So for GeSe (Pnma), we're looking for the number of layers where the minimum direct gap comes out at 0.92 eV, within 0.01 eV. The runs are rev-vdW-DF2, done in VASP. Runs are possible at 1, 2, 3 and 4 layers. That's the full list.

We start at 2 layers. That gives 1.00 eV. We're above the target. Which way to move? One run can't say. So we try 3 layers, and get 0.92 eV. Close enough to 0.92 eV. We can stop.